Finding the right surface energy among films with (111) faces

The task is to find, among 9 films with (111) faces, one with a surface energy of 1.99 J/m², give or take 0.03 J/m². Candidates are calculated one by one with EAM in LAMMPS 22 Jul 2025.

Previous calculations supply the mean nearest-neighbour distance of all the candidates, gathered in the table below.

| candidate | crystal structure | film | mean nearest-neighbour distance (Å) |
|---|---|---|---|
| Fe(111) | bcc | 4.9 Å | 2.4414 |
| NiCu3(111) | Cu3Au type | 6.1 Å | 2.5212 |
| NiAg3(111) | Cu3Au type | 4.5 Å | 2.6553 |
| AuPt3(111) | Cu3Au type | 4.6 Å | 2.6478 |
| Co3Au(111) | Cu3Au type | 6.3 Å | 2.5594 |
| Al2Cu(111) | antifluorite | 9.9 Å | 2.4437 |
| NiAu3(111) | Cu3Au type | 6.8 Å | 2.7119 |
| AgAu3(111) | Cu3Au type | 7.0 Å | 2.8024 |
| FeCo3(111) | Cu3Au type | 8.0 Å | 2.4871 |

The choice is guided by what earlier results show for films with (111) faces: those with a larger mean nearest-neighbour distance mostly have a lower surface energy.

1. The first candidate is FeCo3(111), with a surface energy of 1.81 J/m².
2. To bring the value up, the next choice has a smaller mean nearest-neighbour distance: Fe(111), at 2.4414 Å, giving 1.99 J/m².

With that result, the search has found its crystal, after two runs.